Selecting from crystals that contain aluminium by mean nearest-neighbour distance

This search covers 12 crystals that contain aluminium. It seeks a mean nearest-neighbour distance of 2.75 Å (tolerance 0.03 Å) and calculates it with r2SCAN in VASP for one candidate at a time. The table gives the known mean atomic mass for every candidate.

\begin{tabular}{lrr}
\hline
candidate & structure & mean atomic mass (u) \\
\hline
Al6Cu2Rh & C2/m & 44 \\
Sc5AlN6 & P2/m & 28 \\
HfAl2 & P6\_3/mmc & 77 \\
AlCuMo2 & P4/mmm & 71 \\
Ti2AlAuO6 & P4/mmm & 42 \\
AlIn2N3 & C2/m & 50 \\
Al2AgAu & P-1 & 90 \\
Al4BP5 & Cm & 27 \\
Al2GaInSb4 & P-4m2 & 91 \\
AlIn3Sb4 & Amm2 & 107 \\
AlIn2Sb2As & Pm & 96 \\
Al2GaN3 & C222 & 28 \\
\hline
\end{tabular}

Guide for crystals that contain aluminium, from earlier results: a higher mean atomic mass mostly comes with a larger mean nearest-neighbour distance.

Calculated first, Al2AgAu has a mean nearest-neighbour distance of 2.62 Å. The result falls short, so the search moves to a higher mean atomic mass: AlIn2Sb2As (96 u) yields 2.64 Å. That is too low, so a crystal with a higher mean atomic mass is next: AlIn3Sb4, at 107 u. It gives 2.76 Å. This crystal is the one looked for, found after three runs.